We look for a mean nearest-neighbour distance of 2.674 Å, within 0.030 Å, among 15 crystals of three elements. The mean nearest-neighbour distance is calculated with r2SCAN in VASP 6.6.1, one candidate at a time. The table below gives the known mean atomic mass of each candidate.

```
candidate                  mean atomic mass (u)
ZnHg3S4 (P6_3mc)                             99
TiAlPt (P6_3/mmc)                            90
LiGa2Cd (P2/m)                               65
Ta3AlC4 (C2/m)                               77
GaRu2P (P2_1)                                76
AlGa7N8 (Cm)                                 39
ZrGeO3 (cubic perovskite)                    42
TaNbN2 (C2/m)                                75
Ge3SnTe4 (P4/mmm)                           106
V4GaTe8 (F-43m)                             100
B3AsN2 (Imm2)                                23
Ga3InP4 (Pm-3m)                              56
KGdO2 (R-3m)                                 57
Mg2ZnO3 (P6_3mc)                             27
Hf3SnS8 (P2)                                 76
```

Earlier results for crystals of three elements show that those with a higher mean atomic mass mostly have a larger mean nearest-neighbour distance. We use this to guide the choice.

The first candidate is KGdO2. Its mean nearest-neighbour distance comes out as 2.460 Å. That is too low. So next we pick a crystal with a higher mean atomic mass: TaNbN2, at 75 u. It gives 2.141 Å. TaNbN2 moved us away from the target. The mean atomic mass alone does not decide the result. The search continues. We are below the target. So we look for a higher mean atomic mass. Ge3SnTe4, at 106 u, gives 2.981 Å. Using a straight line through the last two results, we aim for a mean atomic mass near 95 u. The best match left is ZnHg3S4, at 99 u. It gives 2.423 Å. A linear estimate through the last two points gives a mean atomic mass of about 102 u. Among the remaining crystals, V4GaTe8 is nearest (100 u). We get 2.662 Å. It meets the target within the tolerance. We have found our crystal.